At what share of Ga replaced by Al does the band gap of InGaZnO4 (R3m) reach 1.582 eV, to within 0.040 eV? We answer this with calculations using PBEsol in GPAW. The crystal structures had been relaxed with PBE before these calculations were carried out. Calculations are possible at 0, 33.3, 66.7 and 100 %, but not at any setting in between.

The first calculation is made at 0 % and gives 1.002 eV.

At the extreme setting the value is too low. With no setting further out to try, the search has to continue on the opposite side, and 66.7 % is the next candidate. Its result is 1.446 eV.

From a straight line through the two most recent points, the target lies near 87 %. At 100 %, the nearest available setting, the result is 1.669 eV.

Although 1.582 eV falls between the results for 66.7 % and 100 %, neither is close enough, and there is no setting between them to try. We therefore report 100 %, at 1.669 eV, as the closest. Interpolating linearly between the two suggests the target would be reached at about 87 %.